The aim is to find which of 9 films that contain nickel has an electron affinity of 5.11 eV, within 0.09 eV. The electron affinity is calculated for one candidate at a time with PBE in the unnamed plane-wave code. Earlier calculations provide the mean nearest-neighbour distance for all candidates, as listed below.

```
candidate,crystal structure,film,mean nearest-neighbour distance (Å)
Ni2O3(0001),R-3c,8.8 Å,1.87
TiNiO3(10-11),R-3,8.4 Å,1.87
Y2Ni2BiSb(11-20),R3m,4.5 Å,2.56
Sr2NiWO6(100),I4/m,5.6 Å,1.96
Sr2NiMoO6(100),I4/m,5.6 Å,1.96
HfTiNi2Sn2(110),Pmn2_1,11.5 Å,2.54
La2NiSnO6(010),P2_1/c,5.8 Å,2.08
Zn4NiO5(10-10),–,"14 Å, Ni at the surface",1.95
Rb2NiTe2(010),Immm,8.2 Å,2.91
```

Among films that contain nickel, a larger mean nearest-neighbour distance has mostly gone together with a smaller electron affinity in earlier results, and the choice was made accordingly.

The first candidate is La2NiSnO6(010), with an electron affinity of 3.84 eV. Too low a value calls for a smaller mean nearest-neighbour distance. The next candidate, Ni2O3(0001) with 1.87 Å, gives 5.15 eV. Ni2O3(0001) gives 5.15 eV and meets the target after two runs.